In this part we want to find the pressure at which the lattice parameter a of TiNbRu2 (Heusler) reaches 6.1446 Å, within 0.0060 Å. To answer this we ran calculations with SevenNet-0 in SevenNet. The calculations could be done at 0, 5, 10 and 15 GPa only.

The first run, at 0 GPa, gives 6.2743 Å.

Our current value is too high. From physics we expect that pressure usually shortens the lattice parameters. Following that, we chose 5 GPa, and it gave 6.2280 Å.

Drawing a straight line through the last two results puts the target near 14.0 GPa, so we ran the closest available setting, 15 GPa, and got 6.1480 Å.

That is within the tolerance, so the search stops here.